Screening crystals that contain tantalum for a target formation energy

Which of 13 crystals that contain tantalum has a formation energy of −0.69 eV/atom, within 0.10 eV/atom? We calculated the formation energy with r2SCAN in VASP 6.6.1, one candidate at a time.

Earlier calculations provide the mean nearest-neighbour distance for all candidates, as summarised below.

| candidate | structure | mean nearest-neighbour distance (Å) |
|---|---|---|
| Ta3Pt4 | I4/mmm | 2.7205 |
| NaTaO3 | Cmcm | 2.0740 |
| TaNbP2 | P1 | 2.5317 |
| Ta3CoPd2Ge3 | Amm2 | 2.4818 |
| Sc2TaN3O | Immm | 1.9498 |
| TaMoC2 | Imm2 | 2.1968 |
| TaNbO4 | Pmn2_1 | 1.9912 |
| TaNbS5 | Immm | 2.3834 |
| Sr2TaBiO6 | P2_1/c | 2.1415 |
| TaPt5 | C2/m | 2.7441 |
| TaNbMo2P4 | Amm2 | 2.4756 |
| YHf2TaO8 | I-4 | 1.9972 |
| TaP | P-62m | 2.4283 |

Among crystals that contain tantalum, a larger mean nearest-neighbour distance has mostly been found together with a higher formation energy in earlier results, and the selection of candidates was guided accordingly. The first candidate, TaNbP2, gives a formation energy of −1.06 eV/atom. With the value below the target, the search moved to Ta3Pt4, a crystal with a larger mean nearest-neighbour distance (2.7205 Å), which gives −0.73 eV/atom. With the tolerance met, this crystal is identified as the one sought.